# A crystal with a target volume per atom from a set of crystals of space group Pm-3m

We screen 13 crystals of space group Pm-3m for a volume per atom of 23.716 Å³, within 0.500 Å³, calculating one candidate after another with optB88-vdW in VASP. Known values of the mean atomic mass for the candidates:

```
candidate  mean atomic mass (u)
Ca3PbO                    68.69
Na3LiCl4                  27.21
NaLi3Cl4                  23.20
Sr3GaO                    69.72
Sn                       118.71
Sr3PbO                    97.21
Sb                       121.76
Sc3TlC                    70.25
Ba3PbO                   127.04
Y3InC                     78.71
Lu3TlC                   148.26
Ba3GaO                    99.54
Ca3GaO                    41.19
```

For crystals of space group Pm-3m, earlier results show mean atomic masses and volumes per atom rising together in most cases, and the choice of candidates follows this. The volume per atom of Sc3TlC, the first candidate, comes out as 18.638 Å³. Too low, so we move to a higher mean atomic mass: Sn, with 118.71 u, gives 29.443 Å³. By a straight line through the two latest results, the target lies near a mean atomic mass of 93.02 u. Sr3PbO, at 97.21 u, is nearest and gives 27.499 Å³. To lower the result, Y3InC is chosen for its lower mean atomic mass of 78.71 u. It gives 23.574 Å³. This crystal satisfies the target within tolerance and is the one sought.